Finding the biaxial strain in the (0001) plane at which Zn2SiSnO6 (R3) reaches a target volume per atom

Which biaxial strain in the (0001) plane gives Zn2SiSnO6 (R3) a volume per atom of 10.404 Å³, within 0.020 Å³? Runs with PBEsol in VASP 6.6.1 are carried out until this is settled. The setup permits calculations at 0, +0.8, +1.6 and +2.4 %, and no other values can be chosen.

Starting at +2.4 %, the value comes out as 10.512 Å³. The value obtained so far is too high. Since stretching a crystal usually gives it more volume, the next run uses +1.6 %, which gives 10.400 Å³. This result lies within the tolerance of the target, and the search ends here.